Which of 11 crystals of space group R-3 has a mean nearest-neighbour distance of 1.934 Å, to within 0.040 Å? To answer this, the mean nearest-neighbour distance is calculated with PBEsol in the unnamed plane-wave code for one candidate at a time.

For each candidate, the mean atomic mass is already available and is listed below.

\begin{tabular}{lr}
\hline
candidate & mean atomic mass (u) \\
\hline
CdWF6 & 51.28 \\
Y3Au4 & 150.66 \\
Pt2Bi3Sb & 189.81 \\
CdGeO3 & 46.61 \\
ScInO3 & 41.55 \\
Y3Pt4 & 149.58 \\
NiAuF6 & 46.21 \\
CuAu5Sn6 & 146.72 \\
Ba2ScBiO6 & 62.46 \\
MnFeC2O6 & 23.08 \\
MgNiO3 & 26.20 \\
\hline
\end{tabular}

The choice is guided by a trend in earlier results for crystals of space group R-3: those with a higher mean atomic mass mostly show a larger mean nearest-neighbour distance.

The first calculation, for MnFeC2O6, gives a mean nearest-neighbour distance of 1.460 Å.

This result is too low, so a crystal with a higher mean atomic mass is taken next: Ba2ScBiO6, with a mean atomic mass of 62.46 u. It gives 2.230 Å.

A straight line through the last two results places the target at a mean atomic mass of about 47.32 u. Of the remaining candidates, CdGeO3 comes closest, with 46.61 u, and gives 1.955 Å.

This crystal is therefore the one sought, and the search ends.